The minimum direct gap of Sr2ZnMoO6 (I4/m) was to be brought to 2.23 eV, within 0.03 eV, by choice of the pressure. The runs used r2SCAN in the unnamed code. The set of settings was fixed in advance at -2, -1, 0, 3, 7, 15, 30, 50, 75 and 100 GPa, so runs could be made at these values only.

A first run at 0 GPa gave 2.76 eV. The value was too high. With only one run, the direction was unknown, so a second run followed at 3 GPa, giving 2.73 eV.

A straight line through the last two runs reached the target at about 53.0 GPa. The nearest setting available, 50 GPa, gave 2.31 eV. The direction was right but the step too short. The next run, at 75 GPa, gave 2.16 eV. The search stopped here with no setting inside the tolerance. The target, 2.23 eV, lay between the results of the adjacent settings 50 GPa and 75 GPa, and neither was within the tolerance. Of the two, 75 GPa was closer, with 2.16 eV. A straight line between the results met the target at about 63.3 GPa.

All runs described above are listed below in the order in which they were made.

\begin{tabular}{lr}
\hline
pressure (GPa) & minimum direct gap (eV) \\
\hline
0 & 2.76 \\
3 & 2.73 \\
50 & 2.31 \\
75 & 2.16 \\
\hline
\end{tabular}